Finding a crystal with a chosen effective hole mass among crystals of space group I-42m

Among 8 crystals of space group I-42m, one with an effective hole mass of 0.234 mₑ is sought. The tolerance is 0.040 mₑ. Calculations run one by one with VASP 6.6.1 and SCAN.

The band gap of every candidate is known from earlier calculations. It is listed below.

| candidate | band gap (eV) |
|---|---|
| Al2CuAgTe4 | 0.902 |
| SrTiAl2O6 | 1.689 |
| SrZrAl2O6 | 3.245 |
| BaNa2SiSe4 | 2.670 |
| SrAl2SnO6 | 1.388 |
| BaNa2SiS4 | 3.352 |
| ZnBeSn2As4 | 0.309 |
| BaNa2SiTe4 | 1.385 |

The choice of candidate follows a rule for crystals of space group I-42m. In earlier results, a larger band gap mostly came with a larger effective hole mass.

1. Candidate one is SrZrAl2O6. The calculated value is 1.006 mₑ.
2. The value is too high. The search moves to a smaller band gap. For BaNa2SiTe4, with 1.385 eV, the result is 0.730 mₑ.
3. This is above the target. The next candidate should have a smaller band gap. The choice is ZnBeSn2As4 (0.309 eV), which gives 0.085 mₑ.
4. If the last two results are joined by a straight line, the target corresponds to a band gap of roughly 0.558 eV. Among those not yet calculated, Al2CuAgTe4 (0.902 eV) is nearest, and the result is 0.251 mₑ.

With this result the search is complete after four runs. This crystal is the answer.